Searching among crystals of three elements for a crystal with a prescribed band gap

The task is to identify, among 10 crystals of three elements, a crystal whose band gap equals 3.54 eV within 0.10 eV. Calculations are performed with revPBE in Quantum ESPRESSO 7.5 for one candidate at a time.

Values of the formation energy from earlier calculations are available for all candidates and are listed below.

| candidate | formation energy (eV/atom) |
|---|---|
| LiInS2 (I-42d) | −0.921 |
| Al5InN6 (R32) | −0.814 |
| TiCu2Mo (Pmmm) | 0.088 |
| Fe2PI (P-6m2) | 0.166 |
| LiInSe2 (I-42d) | −0.862 |
| Si2GeC (P-4m2) | 0.319 |
| MgSiN2 (I-42d) | −1.014 |
| LaLuO3 (P3m1) | −3.305 |
| LiInTe2 (I-42d) | −0.665 |
| HfNbC2 (P4/mmm) | −0.792 |

Since earlier results for crystals of three elements show a smaller band gap mostly accompanying a higher formation energy, this relation serves as a guide in the search.

1. We begin with LiInSe2, and the calculation gives 1.61 eV.
2. To raise the value toward the target, a crystal with a lower formation energy is chosen next: MgSiN2, at −1.014 eV/atom, which gives 3.55 eV.

This lies within the tolerance around the target of 3.54 eV, so this crystal is the one sought, found after two runs.